At which share of S replaced by Se does the lattice parameter a of Cr3Ag2TeS6 (P-62m) reach 5.6219 Å, within 0.0090 Å? I answer this question with calculations using MACE-MPA-0 in MACE. The available data are limited to the settings 0, 16.7, 66.7 and 83.3 %.

A first calculation at 16.7 % yields 5.4579 Å. As the value is too low and its dependence on the setting is not yet known, I made a second run at 66.7 %. It gives 5.5718 Å.

A linear estimate from the last two results places the target near 89 %. I therefore ran at 83.3 %, the closest setting available, which gives 5.6158 Å. This meets the target of 5.6219 Å within the tolerance, which concludes the search.